Adjusting biaxial strain in the (001) plane to reach a target density in Cu2SnS3 (Cc)

The aim is to find the biaxial strain in the (001) plane at which the density of Cu2SnS3 (Cc) reaches 4.73 g/cm³, within 0.01 g/cm³, using PBE calculations in VASP. For now, the runs are limited to the settings -2.4, -1.2, 0, +1.2 and +2.4 %.

The search begins at 0 %, which gives 4.59 g/cm³.

So far the result is too low. It is known that stretching a crystal usually lowers its density. Following this, the search moves to -2.4 % and obtains 4.73 g/cm³. Being within the tolerance, this result concludes the search.